### Pressure needed for a chosen lattice parameter c in Sb (R-3m)

The aim here is to find the pressure at which Sb (R-3m) has a lattice parameter c of 10.870 Å, to within 0.009 Å. The runs were done with PBEsol in VASP 6.6.1. Bear in mind that we can only look at 0, 0.5, 1 and 1.5 GPa, since those are the settings for which runs can be done here.

The search begins at 0 GPa, which gives 11.053 Å. The value so far is too high. Since pressure usually shortens the lattice parameters, the next setting to try is 0.5 GPa, which gives 10.986 Å. A straight line through the last two runs reaches the target at about 1.37 GPa. The nearest available setting is 1.5 GPa, which gives 10.866 Å. The search is finished: the result lies within the tolerance, reached in three runs.

The table below lists every run described above, in the order in which they were made.

| pressure (GPa) | c (Å) |
|---|---|
| 0 | 11.053 |
| 0.5 | 10.986 |
| 1.5 | 10.866 |